**Finding a crystal with a target electron affinity among films that contain sodium**

The task is to pick out, from 10 films that contain sodium, one that has an electron affinity of 2.069 eV within 0.060 eV. We calculate the electron affinity for a single candidate at a time with HSE06@PBE, run in GPAW 26.7.0. Before these calculations, the crystal structures had already been relaxed with a different method, PBEsol. Before we start, it helps to look at what earlier calculations tell us. The following table gives the band gap for each candidate.

| candidate | crystal structure | film | band gap (eV) |
|---|---|---|---|
| Na2AgH3S3(100) | – | 11 Å, Ag at the surface | 2.914 |
| Na4SnS4(001) | P-42_1c | 13.9 Å | 3.110 |
| Na3YCl6(11-20) | R-3 | 3.5 Å | 5.761 |
| NaI(110) | – | 11 Å, Na at the surface | 4.105 |
| NaBiSe2(11-20) | R3m | 7.4 Å | 2.159 |
| Na3PS4(001) | – | 14 Å, S at the surface | 3.563 |
| NaLiS2(010) | C2/m | 6.9 Å | 2.005 |
| NaAgCl2(110) | P4/mmm | 8.3 Å | 3.008 |
| Na2PS3(110) | C2/m | 5.6 Å | 4.079 |
| Na3Li2I5(110) | – | 11 Å, Li at the surface | 4.129 |

Earlier work on films that contain sodium shows a trend that helps here, since a larger band gap tends to come with a smaller electron affinity. Following this trend, we can pick the next candidate more sensibly.

The first candidate is NaBiSe2(11-20), and the calculation gives an electron affinity of 3.428 eV. This is too high, so we next try a crystal with a larger band gap: NaI(110), whose band gap is 4.105 eV. It gives 2.097 eV. That is close enough to 2.069 eV, which makes this crystal the one we wanted. We needed two runs to find it.